## Search among crystals of space group Pm for a target band gap

Which of 9 crystals of space group Pm has a band gap of 1.56 eV, within 0.10 eV, is determined with TASK in GPAW 26.7.0, the band gap being calculated for one candidate at a time. All calculations were performed on structures relaxed with r2SCAN. Values of the mean atomic mass are known for all candidates and are summarised below.

| candidate | mean atomic mass (u) |
|---|---|
| Ag6AsPSe8 | 86.6 |
| YGaIn2N4 | 55.5 |
| In4TeS3 | 85.4 |
| MgHg3Se4 | 117.7 |
| Cd4Te2SeS | 102.0 |
| MgZn3SeS3 | 49.4 |
| MgHg3S4 | 94.3 |
| SiGe2SnO8 | 35.0 |
| ZrSiGe2O8 | 32.7 |

It is known from earlier results for crystals of space group Pm that the band gap is mostly smaller when the mean atomic mass is higher. The search is directed accordingly.

MgHg3Se4 is calculated first and yields 0.81 eV. Too low a value is obtained, so the search moves to a lower mean atomic mass. For MgHg3S4, with 94.3 u, the result is 1.39 eV. A straight line through the last two results places the target at a mean atomic mass of about 87.4 u. Of the remaining candidates, Ag6AsPSe8 comes nearest (86.6 u) and gives 0.93 eV. Against the rule of thumb, the result for Ag6AsPSe8 lies further from the target, so other factors besides the mean atomic mass must play a role. The search continues. As the value is too low, YGaIn2N4 is calculated next, its mean atomic mass being lower at 55.5 u. The result is 1.54 eV. This crystal is therefore the one sought, and the search is ended.